A Young's modulus of 54 GPa, within 4 GPa, is the target. The 10 candidates are crystals that contain zinc, and each is calculated individually with SevenNet-0 in SevenNet. The formation energy of each candidate is known from earlier calculations. The following table lists these values.

<table>
<tr><th>candidate</th><th>formation energy (eV/atom)</th></tr>
<tr><td>Zn2In2CdO6 (R3m)</td><td>-1.3955</td></tr>
<tr><td>Mg4Zn4Se3S5 (R3m)</td><td>-1.0373</td></tr>
<tr><td>Mn3ZnGe2 (P6/mmm)</td><td>-0.0285</td></tr>
<tr><td>Ca3ZnCu2O6 (P2/m)</td><td>-1.8911</td></tr>
<tr><td>Mg2Zn2CdO5 (Cm)</td><td>-1.8435</td></tr>
<tr><td>MgZnGaAgS4 (I-4)</td><td>-0.8045</td></tr>
<tr><td>Zn4TeSe2S (P3m1)</td><td>-0.6478</td></tr>
<tr><td>Mg2Zn3O5 (Imm2)</td><td>-1.9395</td></tr>
<tr><td>K2ZrZnSe4 (F-43m)</td><td>-0.7804</td></tr>
<tr><td>Y3ZnTlP4 (P-43m)</td><td>-0.7571</td></tr>
</table>

Within crystals that contain zinc, earlier results show a trend. Those whose formation energy is higher mostly have a Young's modulus that is lower. This trend guides which candidate is taken next.

The first calculation is for K2ZrZnSe4. It yields a Young's modulus of 9 GPa.

Being below the target, this calls for a candidate with a lower formation energy. Zn2In2CdO6, at -1.3955 eV/atom, gives 96 GPa.

A straight line through the last two results puts the target at a formation energy of about -1.0986 eV/atom. Of the crystals left, Mg4Zn4Se3S5 comes nearest (-1.0373 eV/atom) and gives 60 GPa.

A straight line through the last two points indicates a formation energy of about -0.9776 eV/atom, and MgZnGaAgS4, whose formation energy of -0.8045 eV/atom is the nearest among the rest, returns 55 GPa.

The search concludes with MgZnGaAgS4. Its result of 55 GPa meets the target of 54 GPa.